### Selecting, from crystals of three elements, a crystal of given Young's modulus

The question considered here is which of 10 crystals of three elements reaches a Young's modulus of 59 GPa to within 10 GPa. Calculations in UPET 0.3.1 with PET-OMAD-S address it, candidate by candidate.

The following table lists the mean nearest-neighbour distance of the candidates, taken from earlier calculations.

| candidate | structure | mean nearest-neighbour distance (Å) |
|---|---|---|
| SrCaO2 | P4/mmm | 2.48 |
| Mg4SeO3 | Pm-3m | 2.33 |
| Al5SbAs4 | R3m | 2.48 |
| InAgAu4 | R3 | 2.89 |
| ZnAl4Pd | I422 | 2.60 |
| Al3Co2Rh | P-3m1 | 2.45 |
| ScTaC2 | R-3m | 2.23 |
| Sc4InN5 | I4/mmm | 2.21 |
| AlCuTe2 | R-3m | 2.77 |
| YSc2N3 | Immm | 2.25 |

As earlier results for crystals of three elements show, those with a larger mean nearest-neighbour distance mostly have a lower Young's modulus, and this relationship informs the order in which candidates are examined. The first candidate is Al5SbAs4, with a Young's modulus of 84 GPa. This value is too high, so a crystal with a larger mean nearest-neighbour distance is considered next: AlCuTe2, whose mean nearest-neighbour distance is 2.77 Å. It gives 79 GPa. The result is above the target, which points to a crystal with a larger mean nearest-neighbour distance. For InAgAu4, with a mean nearest-neighbour distance of 2.89 Å, the value obtained is 63 GPa. As this value is within the tolerance of the target, the search is concluded, and this crystal is the one sought.